### Locating a crystal with a specified net spin moment per atom among crystals that contain platinum

Calculations with PBEsol in Quantum ESPRESSO 7.5 were made, one candidate at a time, to find which of 13 crystals that contain platinum reached a net spin moment per atom of 1.2 μB, within 0.1 μB. The density of states near the Fermi level of each candidate was already known from earlier calculations and is listed below.

```
candidate           DOS within 0.2 eV of the Fermi level (states/eV per atom)
Fe2Co2NiPt (Amm2)                                                        0.85
CoNiPt (Imm2)                                                            0.92
Fe2PdPt (Cmmm)                                                           0.64
MnFe3Ni2Pt2 (Pmmm)                                                       0.99
Co2Ni5Pt (P4/mmm)                                                        1.42
Ni6Pt (C2/m)                                                             1.61
Ni2Pt (P-3m1)                                                            1.57
Fe2Co3Ni2Pt (Pmmm)                                                       0.76
Fe4Ni3Pt (I4/mmm)                                                        0.62
ZnCo3PdPt3 (P4mm)                                                        1.00
MnPtTe2 (Imm2)                                                           0.60
CoPtMo6 (Pm-3)                                                           1.10
Fe3PdPt (P4mm)                                                           0.71
```

Earlier results for crystals that contain platinum showed that those with a higher density of states near the Fermi level mostly had a smaller net spin moment per atom, and this guided the choice of candidates.

Starting with CoNiPt, the net spin moment per atom was found to be 1.0 μB. Since the result was too low, the next candidate was chosen with a lower density of states near the Fermi level. This was Fe3PdPt (0.71 states/eV per atom), which gave 1.8 μB. The last two results, joined by a straight line, pointed to a density of states near the Fermi level of about 0.87 states/eV per atom. The nearest remaining candidate, Fe2Co2NiPt with 0.85 states/eV per atom, gave 1.6 μB. No candidate was found to meet the requirement. From the computed values and the search rule, the density of states near the Fermi level of the wanted crystal was expected to lie between 0.85 states/eV per atom and 0.92 states/eV per atom. None of the candidates not yet calculated fell there. The best result remained 1.0 μB, obtained for CoNiPt, after three runs in total.